Which of 9 crystals of two elements has a maximum zone-centre phonon frequency without LO shift of 926.97 cm⁻¹, within 30.00 cm⁻¹? We calculate the maximum zone-centre phonon frequency without LO shift for one candidate at a time, with PBEsol in VASP 6.6.1.

Earlier calculations supply one number per candidate: its bulk modulus. The table gives these numbers.

```
candidate  structure  bulk modulus (GPa)
Si3N4          I-43d              261.05
Ti3Ga       P6_3/mmc              127.53
NiPd          P4/mmm              209.14
Al3Ni5          Cmmm              184.79
HfAl            Cmcm              123.91
RbBr       CsCl type               17.16
Co2Cu      CdI2 type              207.45
SiC              R3m              221.60
TiF2        fluorite              124.65
```

The choice follows a trend seen in earlier results for crystals of two elements. In these crystals, the maximum zone-centre phonon frequency without LO shift mostly rises with the bulk modulus. A higher bulk modulus usually means a higher maximum zone-centre phonon frequency without LO shift. We start with Ti3Ga. The result is 291.89 cm⁻¹. That falls short. Next is Si3N4, whose bulk modulus is higher at 261.05 GPa. The calculation yields 920.97 cm⁻¹. The result is within the tolerance of the target value. This crystal is the answer.